The question was at which strain along [001] under uniaxial stress the band gap of Zn2TeSe (P-4m2) reaches 0.851 eV, within 0.004 eV. It was answered by calculations with PBEsol in GPAW 26.7.0. The answer has to be looked for among 0, +1, +2 and +3 %, since runs are possible at these settings only.

A value of 0.885 eV was obtained from the first run, at +2 %.

Too high a value was obtained, and one run does not show which way to go. A second run at +1 % gave 0.915 eV.

By a linear estimate through the last two runs, about +3.1 % would be needed. At +3 %, the nearest setting available, 0.853 eV was obtained.

The target of 0.851 eV is met within the tolerance, so no further runs were needed.